Target for this search: a minimum optical phonon frequency of 140 cm⁻¹ for CaTiO3 (cubic perovskite), within 1 cm⁻¹, set by choosing the pressure. The runs are done with rigid-ion Morse in LAMMPS. The available settings are 0, 1.5, 3 and 6 GPa, and runs at settings in between are not possible.

The search begins at 1.5 GPa, which gives 135 cm⁻¹.
The result lies below the target. To find out which way to move, a second run is made at 0 GPa, giving 129 cm⁻¹.
Next, 3 GPa is chosen as the setting nearest to 2.8 GPa, where a straight line through the last two runs meets the target. It gives 141 cm⁻¹.
Here the result falls within the tolerance around the target 140 cm⁻¹, and the search ends.